# Selecting from films that contain scandium by surface energy

Among 11 films that contain scandium, one with a surface energy of 2.5 J/m² (tolerance 0.1 J/m²) is sought. The surface energy is calculated candidate by candidate using PET-OMat-S in UPET 0.3.1.

Earlier calculations give the following mean nearest-neighbour distance for the candidates:

| candidate | crystal structure | film | mean nearest-neighbour distance (Å) |
|---|---|---|---|
| ScGaN2(11-20) | P3m1 | 8.5 Å | 1.9607 |
| YSc3In2N6(100) | C2/m | 9.8 Å | 2.1519 |
| Sc3GaIn2N6(010) | C2/m | 14.4 Å | 2.1702 |
| ScAlN2(10-10) | R-3m | 4.4 Å | 1.9316 |
| YSc2InN4(100) | I-4m2 | 11.6 Å | 2.2407 |
| Sc2AlInN4(11-20) | R-3m | 6.3 Å | 2.0362 |
| Sc6As2S(110) | C2/m | 14.1 Å | 2.6205 |
| ScSnSe2I(100) | I-4m2 | 6.8 Å | 2.7049 |
| ScOF(010) | P2_1/c | 5.1 Å | 1.9673 |
| Sc2Nb2AgAu(010) | Cm | 6.1 Å | 2.7304 |
| GdScSi2(010) | Amm2 | 6.3 Å | 2.6312 |

In earlier results for films that contain scandium, those with a larger mean nearest-neighbour distance have mostly had a lower surface energy. This trend, which holds for films that contain scandium, is used to guide the choice.

ScGaN2(11-20) is tried first and gives 1.3 J/m². Too low, so ScAlN2(10-10) is chosen next for its smaller mean nearest-neighbour distance of 1.9316 Å. Its result is 2.5 J/m². This is the crystal that matches 2.5 J/m², so the search finishes here.